Screening crystals of space group Cmmm for a chosen value of density of states at the Fermi level

Which of these 12 crystals of space group Cmmm has a density of states at the Fermi level of 1.76 states/eV per atom, within 0.03 states/eV per atom? I answered this with PBE calculations in Quantum ESPRESSO 7.5, one candidate after another. For reference, here is the volume per atom of every candidate from earlier calculations.

```json
[
  {"candidate": "TiTaO4", "volume per atom (Å³)": 11.4},
  {"candidate": "NbVO4", "volume per atom (Å³)": 11.1},
  {"candidate": "VRuO4", "volume per atom (Å³)": 10.2},
  {"candidate": "TiVO4", "volume per atom (Å³)": 10.3},
  {"candidate": "TiVSi2", "volume per atom (Å³)": 13.8},
  {"candidate": "NbVSi2", "volume per atom (Å³)": 14.5},
  {"candidate": "VWO4", "volume per atom (Å³)": 10.8},
  {"candidate": "ZrVSi2", "volume per atom (Å³)": 15.4},
  {"candidate": "HfVSi2", "volume per atom (Å³)": 15.3},
  {"candidate": "VMoSi2", "volume per atom (Å³)": 13.8},
  {"candidate": "CoAg", "volume per atom (Å³)": 14.7},
  {"candidate": "TiNb", "volume per atom (Å³)": 17.6}
]
```

Earlier results for crystals of space group Cmmm show that those with a larger volume per atom mostly have a higher density of states at the Fermi level. I use this to guide the choice. I start with VRuO4, which gives 0.64 states/eV per atom. The result is too low. Next is TiNb, whose volume per atom is larger at 17.6 Å³, and it gives 1.76 states/eV per atom. I stopped here, since this crystal fits the target of 1.76 states/eV per atom.